Determination of the pressure that yields a prescribed lattice parameter c in HfO2 (Pnma)

A sequence of runs with PBEsol in SIESTA 5.4.2 is carried out to identify the pressure at which the lattice parameter c of HfO2 (Pnma) equals 6.415 Å within 0.002 Å. The settings considered here are restricted to 0, 1.5, 3 and 4.5 GPa.

The first run, at 0 GPa, yields 6.437 Å. It is known that pressure usually shortens the lattice parameters. With the current value too high, the calculation was therefore repeated at 3 GPa, which yielded 6.414 Å. This lies within the tolerance, and the search was concluded after two runs. Exactly 6.415 Å is estimated, by interpolation between the runs, to lie at about 2.87 GPa.